Sn (I4_1/amd): share of Sn replaced by Pb required for a given lattice parameter a

Calculations with r2SCAN in VASP were used to find at which share of Sn replaced by Pb the lattice parameter a of Sn (I4_1/amd) came to 6.041 Å, within 0.020 Å. Calculations could be carried out only at 0, 25, 50, 75 and 100 %.

A first calculation at 0 % yielded 5.851 Å. At the outermost setting, the first run had returned a value below the target. The search continued on the one remaining side with 25 %, which gave 5.982 Å.

The result had moved toward the target without reaching it, so 50 %, further in the same direction, was tried next and gave 6.098 Å. The search ended without a matching setting. Between 25 % and 50 %, which were adjacent, the results bracketed 6.041 Å without either lying within the tolerance. The nearest value, 6.098 Å, belonged to 50 %. A straight line through both results crossed 6.041 Å near 38 %.